Tuning the volume per atom of SiGe7 (P-43m) through the biaxial strain in the (111) plane

We searched for the biaxial strain in the (111) plane that gave SiGe7 (P-43m) a volume per atom of 22.855 Å³, within 0.060 Å³. The calculations used Tersoff in LAMMPS. We could run the calculations at -1.6, -0.8, 0, +0.8 and +1.6 % and at no other settings.

A first run at 0 % came out at 22.277 Å³. So far the result was too low. It is known that stretching a crystal usually gives it more volume. That pointed to +0.8 % as the next setting. The run gave 22.565 Å³. Fitting a straight line to the last two points gave about +1.61 %. At +1.6 %, the nearest available setting, the value was 22.857 Å³. This was within the tolerance. The search stopped.